The aim is to find, among 12 crystals of space group F-43m that contain germanium, one with a Fermi velocity of 2.89 ×10⁵ m/s to within 0.30 ×10⁵ m/s. Each candidate was calculated in turn with PBEsol in VASP.

Earlier calculations give the volume per atom of each candidate:

```
candidate  volume per atom (Å³)
ZnAg2Ge                   16.67
Ag2HgGe                   18.51
Li2CuGe                   12.73
MnNiRuGe                  12.56
MnCoRhGe                  12.50
MnNiPdGe                  13.11
Li2AuGe                   14.50
MnNiRhGe                  12.69
Zn2AuGe                   16.43
ZnCd2Ge                   19.41
MnCoNiGe                  11.51
Li2AgGe                   14.76
```

Among earlier results for crystals of space group F-43m that contain germanium, those with a larger volume per atom mostly have a higher Fermi velocity, which guides the choice here.

The search starts with Zn2AuGe, giving 9.66 ×10⁵ m/s. That is too high, so next is a crystal with a smaller volume per atom: MnCoNiGe, at 11.51 Å³. It gives 2.91 ×10⁵ m/s. That identifies the crystal sought, and no further candidates are needed.